Which of the 8 crystals of space group P4/nmm that contain selenium has a Young's modulus within 7 GPa of 199 GPa? I calculated the candidates in turn with PBEsol, using Quantum ESPRESSO 7.5.

Listed here is the formation energy of each candidate, as obtained in earlier calculations.

\begin{tabular}{lr}
\hline
candidate & formation energy (eV/atom) \\
\hline
HfSiSe & -1.09 \\
HfSnSe & -0.76 \\
RbLiSe & -1.20 \\
KLiSe & -1.22 \\
ZrSiSe & -1.19 \\
NaLiSe & -1.17 \\
CsLiSe & -1.21 \\
TiSiSe & -0.96 \\
\hline
\end{tabular}

The choice of the next candidate is guided by earlier results for crystals of space group P4/nmm that contain selenium, in which a higher formation energy mostly coincided with a higher Young's modulus.

The calculation for RbLiSe, the first candidate, gives 36 GPa. That is too low, so the next candidate should have a higher formation energy: TiSiSe, at -0.96 eV/atom. It gave 223 GPa. Since the result is above the target, I chose a crystal with a lower formation energy, namely NaLiSe (-1.17 eV/atom), which gave 51 GPa. Since the result is below the target, I chose a crystal with a higher formation energy, namely HfSiSe (-1.09 eV/atom), which gave 205 GPa. The result agrees with 199 GPa, which identifies this crystal as the one sought.